Candidates are drawn from 11 crystals of three elements, and for each in turn the maximum atomic spin moment is calculated with PBE+U in VASP 6.6.1. The aim is a value of 7.12 μB, within 0.20 μB.

Values of the volume per atom from earlier calculations are given for each candidate in the table below.

| candidate | volume per atom (Å³) |
|---|---|
| MnCrO4 (Cmcm) | 13.5 |
| CrCu2F5 (C2/c) | 12.5 |
| VSbO4 (I4_1md) | 11.5 |
| Gd3IrRu (P6_3/m) | 24.6 |
| Na5NiF8 (C2/m) | 14.6 |
| Fe3BiF12 (Im-3m) | 17.0 |
| Ba4Co2O7 (Cmce) | 16.7 |
| Gd2InPt2 (Pbam) | 23.5 |
| EuMg3Ge3 (Cmcm) | 23.2 |
| ZrCo2O4 (P4_1) | 12.1 |
| Co4Bi2O9 (Pbam) | 12.6 |

Earlier results for crystals of three elements show that those with a larger volume per atom mostly have a larger maximum atomic spin moment. This guides the choice of candidate. The first calculation, for ZrCo2O4, yields 2.70 μB. The value lies below the target, so Gd2InPt2, whose volume per atom of 23.5 Å³ is larger, is calculated next, giving 6.92 μB. As the value meets the target of 7.12 μB within the tolerance, the search ends with this crystal.